Setting the mean nearest-neighbour distance of MgNi2O3 (P-3m1) by adjustment of the biaxial strain in the (0001) plane

Calculations with Quantum ESPRESSO, using PBEsol, are employed to determine the biaxial strain in the (0001) plane at which the mean nearest-neighbour distance of MgNi2O3 (P-3m1) equals 2.059 Å to within 0.001 Å. Calculations are, however, available only at -3, -2, -1 and 0 %, so the answer must be drawn from these settings alone.

We begin at −1 %, which gives 2.075 Å. Because stretching a crystal usually moves its atoms apart, a value that is too high indicates which side of the range to explore. The next run, at −3 %, yields 2.059 Å. This agrees with the target of 2.059 Å to within the tolerance, and the search ends after two runs.